The question was which of 10 crystals that contain lithium reaches a band gap of 8.962 eV within 0.100 eV, and we answered it by calculating one candidate at a time with PBE0@PBE in GPAW. Each structure was first relaxed with PBEsol, and these calculations started from the result.

For each candidate the mean atomic mass was known beforehand, as the table shows.

\begin{tabular}{lr}
\hline
candidate & mean atomic mass (u) \\
\hline
RbLiSe (P4/nmm) & 57.1 \\
LiBiF6 (R-3) & 41.2 \\
LiClO4 (Cmcm) & 17.7 \\
LiIn2AgS4 (I-4) & 59.1 \\
KLiTaNbSe6 (R3) & 79.4 \\
LiBeAs (P4/nmm) & 30.3 \\
BaSrLi2Br6 (P4/mmm) & 71.8 \\
Li3PS4 (I-42m) & 22.5 \\
Li2TaSbO6 (R3) & 41.3 \\
Li3NbO8 (I-42m) & 20.1 \\
\hline
\end{tabular}

Among crystals that contain lithium, a higher mean atomic mass has mostly gone with a smaller band gap in earlier results, and this guides which candidate to try.

The search began with LiBiF6, with a result of 5.817 eV.

As this falls short of the target, we moved to LiClO4, a crystal with a lower mean atomic mass (17.7 u), which gives 8.933 eV.

With this the target of 8.962 eV is met within the tolerance, and this crystal is the answer.